Question: at which biaxial strain in the (001) plane does the band gap of Mg2Si (antifluorite) reach 0.361 eV, within 0.010 eV? Answered with r2SCAN+D3(BJ) calculations in GPAW. The available settings are -2.4, -1.6, -0.8 and 0 %, and no runs can be made at other values.

At −2.4 % the calculation gives 0.276 eV.

With the first run at one end of the range and its value too low, there is only one direction left to search. −1.6 % comes next and yields 0.328 eV.

From a linear estimate, the target lies at about −1.09 %. Running the nearest setting, −0.8 %: 0.379 eV.

The search ends without a match. −1.6 % and −0.8 % are neighbours among the available settings, and their results bracket 0.361 eV without either falling within the tolerance. Closest is −0.8 %, with 0.379 eV. Linear interpolation puts the target at about −1.08 %.